For AlNi (CsCl type), the pressure is sought at which the Fermi velocity equals 7.47 ×10⁵ m/s within a tolerance of 0.01 ×10⁵ m/s. The Fermi velocity is calculated with WC using FLEUR. The underlying structures are those obtained from an earlier relaxation with PBEsol. Calculations are available only at 0, 1.5, 3 and 6 GPa.

Initially, a run is made at 0 GPa. It returns 7.44 ×10⁵ m/s.

A value that is too low at the very edge of the range leaves only one direction open. Accordingly, 3 GPa is tried next, with a result of 7.51 ×10⁵ m/s.

On a linear estimate from the last two points, the target would be met at about 1.3 GPa. A run at 1.5 GPa, the nearest setting available, gives 7.47 ×10⁵ m/s.

This satisfies the tolerance. The search therefore ends, having required three runs in total.

All runs are listed in the following table in the order of their execution.

```
pressure (GPa)	mean Fermi velocity (×10⁵ m/s)
0	7.44
3	7.51
1.5	7.47
```